Which share of O replaced by S brings the band gap of CaZrO3 (Pnma) to 2.04 eV within 0.10 eV? PBE runs in CP2K 2026.2 decide it. Choice of setting is restricted to 0, 16.7, 58.3, 91.7 and 100 %.

Start at 100 %, giving 1.23 eV.

With the first run at an end of the range and its value too low, only one direction is left. Running 58.3 % gives 2.03 eV.

This is within tolerance, and the search ends after two runs.